The aim is to find the biaxial strain in the (0001) plane that brings the density of AlIn6Sb3As4 (R3m) to 5.25 g/cm³, within 0.01 g/cm³. This is done by a sequence of calculations with PET-OMat-S in UPET. The settings open to calculation are restricted to -2, -1, 0, +1 and +2 %.

The search is begun at +2 %, where 5.03 g/cm³ is obtained. The value obtained so far is too low. Since stretching a crystal usually lowers its density, the next run is made at 0 %, which gives 5.17 g/cm³. A straight line through the last two runs reaches the target at about -1.1 %. The nearest available setting is -1 %, which gives 5.25 g/cm³. This is within the tolerance, and the search ends.

All runs described in the preceding paragraphs are collected in the following table, in the order in which they were performed.

| strain (%) | density (g/cm³) |
|---|---|
| 2 | 5.03 |
| 0 | 5.17 |
| -1 | 5.25 |